For VAsCl (P3m1), we vary the biaxial strain in the (0001) plane and calculate the strain normal to the plane with LDA in CP2K 2026.2 until it meets 2.5 %, within 0.3 %. Only the settings -2, -1, +1 and +2 % are available for runs.

We start at +1 % and obtain −1.4 %. The current result is too low, and a crystal that is stretched in a plane usually gets thinner across it. The next run therefore uses −2 % and yields 2.5 %. This value falls within the tolerance, and the search concludes.